The task: find the biaxial strain in the (100) plane that gives TiSi (Pnma) a mean nearest-neighbour distance of 2.478 Å, within 0.004 Å. We calculate with PET-OMAD-S in UPET. Our data set gives results at -2.4, -1.2, 0, +1.2 and +2.4 % only.

At 0 % the calculation gives 2.466 Å.

Here stretching a crystal usually moves its atoms apart. Our result is too low, so +2.4 % is the sensible next step. It yields 2.501 Å.

We draw a straight line through the last two results. It hits the target near +0.8 %. We run at +1.2 %, the closest setting, and get 2.487 Å.

No setting meets the target of 2.478 Å. The settings 0 % and +1.2 % are neighbours, and the target lies between their results. Neither result falls within the tolerance. The closest is +1.2 %, with 2.487 Å. A straight line between the two results reaches 2.478 Å at about +0.7 %.